Selecting from crystals that contain tin by their minimum direct gaps

Calculations with vdW-DF-cx, carried out in SIESTA for one candidate after another, are used to find which of 12 crystals that contain tin has a minimum direct gap of 0.770 eV within 0.100 eV. For every candidate the volume per atom is already known from earlier calculations. The table below collects these values.

| candidate | volume per atom (Å³) |
|---|---|
| GeSnSe2 (Cmc2_1) | 25.76 |
| Ba3ZrSn2O9 (P4/mmm) | 14.56 |
| HfSn3O8 (P-4m2) | 11.62 |
| Sr2HfSnO6 (C2/m) | 13.63 |
| K2SnF6 (P-3m1) | 15.68 |
| CsSnI3 (cubic perovskite) | 48.10 |
| Cu2ZnSnS4 (I-4) | 19.92 |
| SrSnO3 (cubic perovskite) | 13.69 |
| ZnSnS2 (P-6m2) | 26.80 |
| SnBN2Cl (I-4m2) | 13.81 |
| OsSnSe (Pmn2_1) | 20.10 |
| SnO2 (I4_1/amd) | 14.25 |

Among crystals that contain tin, a larger volume per atom has mostly gone together with a smaller minimum direct gap in earlier results, and the search makes use of this. The first candidate is CsSnI3, whose minimum direct gap comes out at 0.302 eV. The result lies below the target. The next candidate therefore has a smaller volume per atom, namely ZnSnS2 at 26.80 Å³, and gives 0.708 eV. With this result inside the tolerance, the search among the crystals stops here.